## Finding the strain along [1-100] under uniaxial stress that gives AlAs (wurtzite) a chosen mean nearest-neighbour distance

The question is which strain along [1-100] under uniaxial stress gives AlAs (wurtzite) a mean nearest-neighbour distance of 2.4095 Å, with a tolerance of 0.0004 Å. Runs with GFN1-xTB in tblite 0.8.0 settle it. The calculations cover only the settings -0.75, 0, +0.75 and +1.5 %.

At 0 %, the starting point, the calculation yields 2.4149 Å.

So far the value is too high. Given that stretching a crystal usually moves its atoms apart, the search turns to -0.75 %, where the calculation yields 2.4095 Å. At -0.75 % the result, 2.4095 Å, matches 2.4095 Å within the tolerance. This ends the search.